**Finding a given minimum direct gap among crystals of space group Pm**

We look for a minimum direct gap of 3.6 eV, within 0.1 eV, among 10 crystals of space group Pm. Each candidate gets its own GLLB-SC calculation in GPAW. These calculations start from structures already relaxed with PBE.

The table lists the mean atomic mass of each candidate, which is already known:

| candidate | mean atomic mass (u) |
|---|---|
| ScGa2BN4 | 31 |
| Ga3AlN4 | 37 |
| TaNbV2O10 | 38 |
| Al2GaN3 | 28 |
| SiGe3Sn2N8 | 43 |
| Al7GaN8 | 23 |
| ScAl3N4 | 23 |
| Hf5GeN8 | 77 |
| Ge2SnN4 | 46 |
| Ga3InN4 | 48 |

For crystals of space group Pm, mean atomic mass and minimum direct gap mostly move in opposite directions in earlier results. A higher mean atomic mass thus points to a smaller minimum direct gap. This rule is limited to crystals of space group Pm. First comes Al7GaN8. The calculated minimum direct gap is 5.7 eV. Too high. Next comes Ge2SnN4, whose mean atomic mass is higher at 46 u. Its result is 2.0 eV. Drawing a straight line through the last two points gives a mean atomic mass near 36 u. Ga3AlN4, at 37 u, is the nearest remaining choice. It yields 3.6 eV. The result matches the target within the tolerance. The search ends with this crystal after three runs.